Tuning the volume per atom of AlGaAsP (Pmm2) through the biaxial strain in the (010) plane

The question is at which biaxial strain in the (010) plane the volume per atom of AlGaAsP (Pmm2) reaches 22.15 Å³, to within 0.07 Å³. Calculations with the unnamed code at the r2SCAN+rVV10 level are used to answer it. Calculations are, however, available only at -2.4, -1.2, 0, +1.2 and +2.4 %, so the answer must be drawn from these settings alone.

Starting at 0 %, one obtains 21.39 Å³. It is known that stretching a crystal usually gives it more volume. As the result obtained so far is too low, the search moves accordingly to +1.2 %, where the value is 21.77 Å³.

Taking the last two results to lie on a straight line gives an estimate of about +2.4 %, and the run is made at the nearest available setting, +2.4 %. It gives 22.16 Å³. With the target met to within the tolerance, nothing further is required.